# Search for the biaxial strain in the (010) plane that gives ZrTiSn2 (Pmn2_1) a target mean nearest-neighbour distance

Sought: the biaxial strain in the (010) plane at which the mean nearest-neighbour distance of ZrTiSn2 (Pmn2_1) reaches 2.806 Å, within 0.001 Å. This is answered by calculations with r2SCAN in the unnamed plane-wave code. The available settings are limited to -2.25, -1.5, -0.75 and 0 %.

At 0 %, the first result is 2.821 Å. So far the result is too high. It is known that stretching a crystal usually moves its atoms apart. The next setting was therefore -0.75 %, which gave 2.813 Å. A straight line through the last two runs reaches the target at about -1.41 %. The nearest available setting, -1.5 %, gives 2.806 Å. This is close enough to the target. The search was completed in three runs.